**Finding a target lattice parameter c for Ti2AlCu (Pmmm) by varying the pressure**

At which pressure does the lattice parameter c of Ti2AlCu (Pmmm) reach 10.17 Å, within 0.02 Å? We answer this with calculations using PBEsol in VASP. Runs are available at 0, 4, 8, 12 and 16 GPa and at no other settings.

A first calculation at 0 GPa yields 10.54 Å.
The result is too high, and pressure usually shortens the lattice parameters. Following that, we choose 4 GPa for the next run and obtain 10.43 Å.
A straight line through the last two runs reaches the target at about 13.5 GPa. The nearest available setting is 12 GPa, which gives 10.25 Å.
A linear estimate from the last two runs points to about 15.6 GPa. The nearest setting available is 16 GPa, and there the result is 10.17 Å.
With 10.17 Å at 16 GPa, the target is met, and the search is done after four runs.